Using UPET 0.3.1 with PET-OMAD-S, we determined which biaxial strain in the (0001) plane brings the volume per atom of Lu2Zn17 (R-3m) to 15.45 Å³, allowing a deviation of 0.02 Å³. Runs are available at 0, +0.8, +1.6 and +2.4 % and at no other settings.

A calculation at 0 % gives a value of 14.96 Å³. The value obtained so far is too low. Since stretching a crystal usually gives it more volume, the next run was made at +1.6 %, which gives 15.28 Å³. The last two values, joined by a straight line, point to about +2.45 %. Since +2.4 % is the closest available setting, it was used next and gives 15.44 Å³. With the target of 15.45 Å³ now matched within the tolerance, the search ends after three runs.